The question addressed is at which pressure the lattice parameter a of K2TaNbO6 (P4/mmm) reaches 3.9590 Å, within 0.0050 Å. This is answered by PBE calculations in VASP. The choice of setting is confined to 0, 5, 10 and 15 GPa, as runs cannot be performed anywhere else.

A first run was made at 0 GPa, giving 4.0270 Å. Because pressure usually shortens the lattice parameters, a value that is too high indicates on which side the next setting should lie. The run is therefore made with 5 GPa. It gives 3.9925 Å. The linear estimate based on the last two runs is about 9.9 GPa. Since 10 GPa is the nearest available setting, it was chosen, giving 3.9617 Å. The tolerance is met, so the search is ended here.

All runs described above are listed below in the order in which they were carried out.

```
pressure (GPa)   a (Å)
0               4.0270
5               3.9925
10              3.9617
```